### Finding the share of Nb replaced by Ta that gives NbAlO4 (Cmmm) a chosen band gap

The task: find the share of Nb replaced by Ta at which NbAlO4 (Cmmm) has a band gap of 2.359 eV, within 0.020 eV. We calculate with r2SCAN in GPAW 26.7.0. We treat the settings as a discrete list: 0, 25, 50, 75 and 100 %. A run at any value outside this list is not possible.

We begin at 0 %, which gives 1.876 eV. Our first choice is the setting at one end of the range, and the result is too low. Only one side is left to search. We continue with 25 %, which gives 1.956 eV. We are moving toward the target, but too slowly. A run further on, at 50 %, gives 2.054 eV. The direction is right and the step too short, so we continue to 75 % and obtain 2.175 eV. That brings us closer without reaching the target. We go further, to 100 %, which gives 2.354 eV. That meets the target: at 100 % the value is 2.354 eV.